**Pressure at which ZrHfIn2Si2 (P-3m1) attains the wanted density of states near the Fermi level**

Sought is the pressure at which ZrHfIn2Si2 (P-3m1) has a density of states near the Fermi level of 0.646 states/eV per atom, within 0.004 states/eV per atom. Calculations with PBE in CP2K 2026.2 are used. The settings available for runs are limited to 0, 2, 4, 6 and 8 GPa.

The calculation at 0 GPa yields 0.729 states/eV per atom.

A result above the target was obtained at the very first setting, which lay at one end of the range. Only one direction was therefore left open, and 2 GPa was run next, giving 0.704 states/eV per atom.

A linear estimate from the last two runs puts the target near 6.6 GPa. At 6 GPa, the closest setting available, 0.663 states/eV per atom is obtained.

A straight line through the last two runs reaches the target at about 7.7 GPa. The nearest available setting is 8 GPa, which gives 0.646 states/eV per atom.

This result lies within the tolerance of the target value, so no further runs were made.

All runs described above are listed below in the order in which they were made.

```
pressure (GPa)  DOS within 0.2 eV of the Fermi level (states/eV per atom)
0                                                                   0.729
2                                                                   0.704
6                                                                   0.663
8                                                                   0.646
```